This search looks for a crystal with an ionisation energy of 7.187 eV, within 0.100 eV, among 8 films that contain oxygen. Each candidate is calculated separately with PW91 as implemented in SIESTA. The mean nearest-neighbour distance of each candidate is known from earlier calculations and is listed below.

| candidate | crystal structure | film | mean nearest-neighbour distance (Å) |
|---|---|---|---|
| MnO2(100) | rutile | 4.5 Å | 1.825 |
| Lu2Sc2SeO5(001) | – | 12 Å, Se at the surface | 2.191 |
| ZnO(10-10) | wurtzite | 8.4 Å | 1.934 |
| Al2O3(100) | C2/m | 5.8 Å | 1.805 |
| MgO(001) | rock salt | 4.2 Å | 2.131 |
| ZnCdO2(110) | P4/mmm | 4.5 Å | 2.163 |
| GeO2(0001) | P3_121 | 7.7 Å | 1.794 |
| YTaO4(010) | P2/c | 16.3 Å | 1.976 |

Earlier results for films that contain oxygen show that those with a larger mean nearest-neighbour distance mostly have a lower ionisation energy. This guides the choice of candidates.

For the first candidate, ZnCdO2(110), the ionisation energy comes out as 4.575 eV. With the value too low, the next choice is MnO2(100), whose mean nearest-neighbour distance of 1.825 Å is smaller. The calculation gives 6.571 eV. Since the value falls short of the target, the search moves to a smaller mean nearest-neighbour distance and takes GeO2(0001) (1.794 Å). Its result is 8.111 eV. Joining the two latest results by a straight line gives a mean nearest-neighbour distance of roughly 1.813 Å for the target. Among those left, Al2O3(100), with 1.805 Å, lies nearest. Its result is 7.180 eV. The value is within the tolerance of the target, so this is the crystal that was looked for, and four runs were needed.